**Adjusting strain along [001] under uniaxial stress to reach a target transverse strain in YSc2Ga2N5 (Imm2)**

This section reports on a search for the strain along [001] under uniaxial stress at which YSc2Ga2N5 (Imm2) attains a transverse strain of -0.364 %, with a tolerance of 0.040 %. All runs use r2SCAN in the unnamed plane-wave code. The runs are restricted to -1.6, -0.8, +0.8 and +1.6 %, and no other settings are available.

The initial run was made at -0.8 % and produced 0.182 %.

Because a crystal that is stretched in one direction usually shrinks across it, a value that is too high indicates which side of the range to pursue. The run at +1.6 % was chosen on that basis and yields -0.345 %.

The result is within the tolerance, so no further runs are required.